Here the question is at which uniaxial strain along z the energy above the undeformed crystal of MgSe (rock salt) comes to 5.6 meV/atom (within 0.4 meV/atom). Calculations with r2SCAN in the unnamed code provide the answer. Runs are available at -3, -2.5, -2, -1.5, -1 and -0.5 % and at no other settings.

Beginning at -1.5 %, we find 1.9 meV/atom. The value so far is too low. Since the energy rises as the crystal is deformed further, the next run moved to -3 %, which gave 8.1 meV/atom. The target lies between the results at -3 % and -1.5 %, so we ran next at -2 %, between the two. It gives 3.4 meV/atom. The runs at -3 % and -2 % bracket the target. At -2.5 %, in between them, we obtain 5.5 meV/atom. This is within the tolerance of the target value, so the search ends here after four runs.